Using PBEsol in Quantum ESPRESSO, we searched for the share of Sr replaced by Ba giving a lattice parameter c of 28.1331 Å for Sr3Zr2Nb2O12 (R-3m), to within 0.0200 Å. Runs were possible only at 0, 33.3, 66.7 and 100 %.

The first run, at 0 %, gave 27.6626 Å. With the first run at one end of the range and its value too low, the remaining settings all lay on one side. We ran 66.7 % next and obtained 27.9293 Å. The last step went the right way but not far enough, so the next run was at 100 %. It gave 28.1413 Å. That result lay close enough to the target of 28.1331 Å, so no further runs were made. Interpolating between runs, exactly 28.1331 Å would have been reached at about 98.7 %.

All runs are collected in the following table in the order they were carried out.

| share replaced (%) | c (Å) |
|---|---|
| 0 | 27.6626 |
| 66.7 | 27.9293 |
| 100 | 28.1413 |